We calculate the volume per atom of YCoIr4 (Cmmm) with r2SCAN in VASP 6.6.1 at several values of the pressure until it equals 16.205 Å³ within 0.030 Å³. The available settings are 0, 2.5, 5 and 10 GPa, and no others.

First, at 10 GPa, the result is 15.735 Å³.

Value too low. Since pressure lowers the volume per atom, next: 2.5 GPa, giving 16.191 Å³. The target of 16.205 Å³ is met within the tolerance, and the search stops here.